Calculations with PBEsol in GPAW 26.7.0 are used to identify, among 10 films with (010) faces that contain sulfur, a crystal with an electron affinity of 4.05 eV, within 0.07 eV. Candidates are taken one at a time.

The candidates and their band gaps, taken from earlier calculations, are as follows.

| candidate | crystal structure | film | band gap (eV) |
|---|---|---|---|
| SnS(010) | Pnma | 8.0 Å | 1.1 |
| Pb3SeS2(010) | Immm | 6.0 Å | 1.3 |
| Ge2SeS(010) | Cm | 5.8 Å | 0.5 |
| Si2P2S(010) | Cmc2_1 | 6.3 Å | 0.8 |
| Ge3Sn3Te3SeS2(010) | Cm | 6.2 Å | 0.4 |
| BaS2(010) | C2/c | 4.7 Å | 1.9 |
| Na2Zn2S3(010) | P2_1/c | 3.5 Å | 2.6 |
| Au2S3(010) | Fdd2 | 10.6 Å | 0.3 |
| Sb4AsPS4(010) | Cm | 7.9 Å | 0.3 |
| Ga2SeS2(010) | Cc | 9.8 Å | 1.5 |

For films with (010) faces that contain sulfur, a larger band gap has in earlier results usually been accompanied by a smaller electron affinity. The next candidate was selected accordingly.

For the first candidate, Ge2SeS(010), the electron affinity comes out as 4.22 eV. The value exceeds the target. The next candidate therefore has a larger band gap: Si2P2S(010), at 0.8 eV, which gives 4.23 eV. The result for Si2P2S(010) moved away from the target, contrary to the rule of thumb, so the band gap does not alone determine the outcome. The search continues. To lower the result, a candidate with a larger band gap is selected: SnS(010) (1.1 eV), giving 4.08 eV. As the result lies within the tolerance, the search ended with this crystal.